The target is a mean nearest-neighbour distance of 2.1014 Å ± 0.0020 Å for CsYTi2O6 (P4/mmm). The pressure is varied, and each setting is evaluated with PBE in VASP. The runs are restricted to the settings 0, 2.5, 5, 7.5 and 10 GPa.

At 0 GPa, the first calculation yielded 2.1192 Å.

It is known that pressure usually brings the atoms closer together. Because the current value is too high, 5 GPa was chosen next, and it yielded 2.1017 Å. This is within the tolerance of the target, and the search was ended after two runs.